Among 11 crystals that contain lanthanum, which one comes to an elastic constant C12 of 44.45 GPa, within 4.00 GPa? To find out, MACE-MPA-0 calculations are run in MACE 0.3.16, one crystal at a time.

From previous calculations, the formation energies of the candidates are:

```
candidate    structure  formation energy (eV/atom)
LaSn3       Cu3Au type                      -0.586
LaEuAl6Ru4      P6/mmm                      -0.494
LaAl2GaO6           R3                      -2.871
LaSc2N3          P-3m1                      -1.636
KLaTi2O6        P4/mmm                      -3.201
La3YCl4O4         I4mm                      -3.290
KLaSn2O6         Fm-3m                      -2.171
CaLa2CdAg4      P4/mmm                      -0.295
LaSc3O6             R3                      -3.635
La3InC           Pm-3m                      -0.367
LaP          rock salt                      -1.593
```

To choose among the candidates, we use what earlier results show for crystals that contain lanthanum: a higher formation energy mostly comes with a lower elastic constant C12. First calculated: La3InC, giving 31.71 GPa. The result is too low. We move to a crystal with a lower formation energy, LaSn3 (-0.586 eV/atom), which gives 41.82 GPa. So this crystal meets the target 44.45 GPa, and no further candidates need to be checked.